## Identifying, among crystals of three elements, a crystal with the required Young's modulus

Which of 12 crystals of three elements attains a Young's modulus of 270 GPa, within a tolerance of 8 GPa? Candidates are calculated in turn, at the SevenNet-0 level in SevenNet. Previous calculations provide the mean nearest-neighbour distance for all of the candidates. These values are given below.

```
candidate,structure,mean nearest-neighbour distance (Å)
Nb6CN2,P-31m,2.19
ZnNiAg,P-62m,2.50
MnNi2Sb,P6_3/mmc,2.53
Ce2Ni5Cu5,Amm2,2.53
Si3Ge2Sn,P3m1,2.46
Nb5Pt2Mo,P-4m2,2.65
Fe8W3Mo,P3m1,2.44
Co3Ni3Ru2,P4mm,2.51
Zn2SO,P-4m2,2.12
Ti3Nb2N5,R-3m,2.16
TiGeO4,Cmmm,1.93
Y3AlO6,R3,2.06
```

In earlier results for crystals of three elements, the mean nearest-neighbour distances and Young's moduli have mostly moved in opposite directions, a larger mean nearest-neighbour distance usually meaning a lower Young's modulus. The selection follows this pattern.

The calculation for Ti3Nb2N5, the first candidate, yields 258 GPa. The next candidate, Zn2SO, has a smaller mean nearest-neighbour distance, namely 2.12 Å, since the last result was too low. Its value is 82 GPa. Against expectation, Zn2SO lies further from the target than before, which shows that the mean nearest-neighbour distance alone does not decide the outcome. We proceed with the search. To raise the result, a candidate with a smaller mean nearest-neighbour distance is needed, and TiGeO4 (1.93 Å) is calculated next, giving 269 GPa. This crystal therefore meets the requirement, and the search is complete.